This search covers 12 crystals of four elements. The goal is a density of 4.50 g/cm³ within 0.20 g/cm³, and we calculate candidates one at a time using PET-MAD-S 1.6 in UPET. For every candidate, the mean atomic mass is known in advance. Here they are:

```
candidate	mean atomic mass (u)
MgZn3Pb2S6 (P4/mmm)	68.93
Ti3VWSi3 (P6_322)	57.83
Ga2B3P2N3 (Cm)	27.58
CsKTeCl6 (F-43m)	56.92
HfRuWC (P-6m2)	118.85
NbV8MoSi6 (I-42m)	47.81
CrWMoO9 (P2/m)	39.65
Al3Ga2As2P3 (R3m)	46.32
Ta2NbWSe8 (P2/m)	105.87
Ba2ZrNbO6 (P4/mmm)	55.48
Bi2SeSI2 (Pmc2_1)	130.47
Mg7Te5SeS (Cm)	65.65
```

For crystals of four elements, earlier calculations suggest that the mean atomic mass and the density tend to rise together: a higher mean atomic mass mostly means a higher density. That guides which candidate to try.

We start with Ta2NbWSe8, which gives a density of 7.94 g/cm³.

The value lies above the target, and MgZn3Pb2S6, whose mean atomic mass of 68.93 u is lower, is tried next. The result is 5.44 g/cm³.

From a straight line through the last two results, the target lies at a mean atomic mass of about 55.04 u. The best match left is Ba2ZrNbO6, with 55.48 u, and it gives 6.43 g/cm³.

This time the rule of thumb did not hold: Ba2ZrNbO6 took us further from the target. So the mean atomic mass is not all that matters here. The search goes on. Being too high, this points towards a lower mean atomic mass. The candidate CrWMoO9, with a mean atomic mass of 39.65 u, gives 4.65 g/cm³.

That fits the target of 4.50 g/cm³, so this crystal is the answer.